### Screening crystals that contain lead for a crystal with a given formation energy

Using PBE+U in VASP 6.6.1, we calculate the formation energy of 10 crystals that contain lead one by one until a value of −2.53 eV/atom, within 0.10 eV/atom, turns up. The mean atomic mass of each candidate is already known and listed below:

| candidate | mean atomic mass (u) |
|---|---|
| Eu5Ni6Sn14Pb4 (F-43m) | 124 |
| Eu3Rh9Ge2Pb3 (P-62m) | 126 |
| La3CoPbO8 (Cmcm) | 62 |
| TbCr3PbO7 (Cmm2) | 53 |
| LiMn2PbF9 (C2/c) | 38 |
| GdNi9Pb2 (P4/mbm) | 92 |
| Ni3Ag2Pb2O6 (P-31m) | 69 |
| Eu2Au2Pb (P4/mbm) | 181 |
| Zr2V6PbO18 (P-1) | 36 |
| BaLi4Eu2Pb8 (C2/m) | 142 |

For crystals that contain lead, earlier results show that the formation energy is mostly higher where the mean atomic mass is higher. We let this guide the search.

We start with Eu5Ni6Sn14Pb4. Its formation energy comes out as −0.26 eV/atom.

The last value is too high. A lower mean atomic mass points to Zr2V6PbO18, at 36 u, which gives −2.51 eV/atom.

The value is within the tolerance, so the search ends with this crystal after two runs.